Among 13 crystals of space group I-4m2, we searched for one with an effective hole mass of 0.34 mₑ to within 0.02 mₑ. Each candidate was calculated in turn with PBEsol as implemented in Quantum ESPRESSO. The following table reports, for each candidate, the minimum direct gap obtained in earlier calculations.

| candidate | minimum direct gap (eV) |
|---|---|
| Al6GaSb7 | 0.9 |
| Al2GaP3 | 1.7 |
| MgCd2Te3 | 1.1 |
| Sc2AlN3 | 2.4 |
| Ga3AsP2 | 1.3 |
| Zn5TeS4 | 1.1 |
| Al3Ga2As4P | 1.1 |
| Zn5SeS4 | 1.8 |
| Al2Ga2InAs5 | 0.6 |
| Zn4CdSe3S2 | 1.2 |
| Ga2InB2P5 | 0.4 |
| Mg2Cd3TeS4 | 0.9 |
| Zn2HgSe2S | 0.4 |

The search is guided by a trend seen in earlier results for crystals of space group I-4m2. In these, a larger minimum direct gap is mostly accompanied by a larger effective hole mass. We started with MgCd2Te3, which gave 0.23 mₑ. Since the value was below the target, we chose a crystal with a larger minimum direct gap. The choice was Zn4CdSe3S2, at 1.2 eV, which gave 0.26 mₑ. To raise the result, the next candidate needed a larger minimum direct gap. Ga3AsP2, with 1.3 eV, gave 0.17 mₑ. Contrary to the rule of thumb, Ga3AsP2 moved the result away from the target. Factors other than the minimum direct gap must also play a part. Since the value was below the target, we chose a crystal with a larger minimum direct gap. The choice was Al2GaP3, at 1.7 eV, which gave 0.29 mₑ. A linear estimate from the last two results places the target near a minimum direct gap of 1.9 eV. The closest remaining candidate is Zn5SeS4 (1.8 eV), which gave 0.35 mₑ. It is therefore the crystal that was looked for. The search required five runs.